Following the minimum direct gap of Mo4Te5Se3 (Pm) as the biaxial strain in the (001) plane changes, up to the target value

For Mo4Te5Se3 (Pm), where does the minimum direct gap hit 0.783 eV, to within 0.010 eV, as we vary the biaxial strain in the (001) plane? We find out with PBE+D2 in Quantum ESPRESSO 7.5. Before any of this, the structures had been relaxed with a different method, rev-vdW-DF2. What we have to work with is a fixed set of settings, namely -3, -2, -1 and 0 %.

We start at 0 %, which gives 0.835 eV. The first run lay at the limit of the available settings, and its value is too high. Of the settings left, -2 % is taken next. The result is 0.751 eV. From the last two runs, a straight line suggests about -1.2 %. So -1 % is next, being the nearest we have, and it comes out at 0.802 eV. So -2 % and -1 % sit next to each other in the list of settings, and the target, 0.783 eV, falls between their results, yet neither is close enough. The best we can do is -1 %, which gives 0.802 eV. Drawing a straight line between the two results, the target would be reached at about -1.4 %.

If you want the whole sequence at a glance, every run so far is in the table below, in the order it was made.

```
strain (%)  minimum direct gap (eV)
0                             0.835
-2                            0.751
-1                            0.802
```